For CO2 (Cmce), the pressure required to bring the maximum zone-centre phonon frequency without LO shift to 2386.86 cm⁻¹, within 0.50 cm⁻¹, was established by a series of r2SCAN+rVV10 calculations with the unnamed plane-wave code. No runs are possible at settings other than 0, 0.5, 1 and 2 GPa.

The first calculation, performed at 0.5 GPa, yielded 2389.59 cm⁻¹. The first result is above the target, so a second point at 0 GPa was calculated to find the direction of change. A value of 2386.76 cm⁻¹ was obtained. With this value, the target is reproduced within the tolerance, and the search was terminated. Exactly 2386.86 cm⁻¹ would be reached at approximately 0.018 GPa, as estimated by interpolation between the runs.